## Finding a crystal with a chosen formation energy among crystals that contain lithium

We look for a crystal with a formation energy of -2.05 eV/atom, give or take 0.08 eV/atom, among 9 crystals that contain lithium. The calculations use PBE in Quantum ESPRESSO 7.5 and are done for one candidate at a time.

Before the search, we gather the volume per atom of each candidate from earlier calculations into a table.

```
candidate           volume per atom (Å³)
LiZn2InSe4 (I-42m)                25.046
Li8NbO6 (R-3)                      8.830
LiZn2Ir (Heusler)                 13.727
LiAlF4 (R-3m)                      9.929
LiTi2BiO6 (P4/mmm)                11.752
Na5Li2AgO4 (C2/m)                 14.869
LiFeC2O6 (R32)                    10.087
LiNbO3 (P4mm)                     12.901
BaLi4N2 (I4_1/amd)                15.053
```

We can be guided by a trend seen before in crystals that contain lithium: those with a larger volume per atom mostly have a higher formation energy.

1. For the first candidate, Na5Li2AgO4, we obtain a formation energy of -1.09 eV/atom.
2. The result is above the target. The next candidate should have a smaller volume per atom, so we take LiFeC2O6 (10.087 Å³) and obtain -1.44 eV/atom.
3. This is too high, so we turn to a crystal with a smaller volume per atom: Li8NbO6, with 8.830 Å³. It gives -2.01 eV/atom.

This crystal meets the requirement, and we stop here after three runs.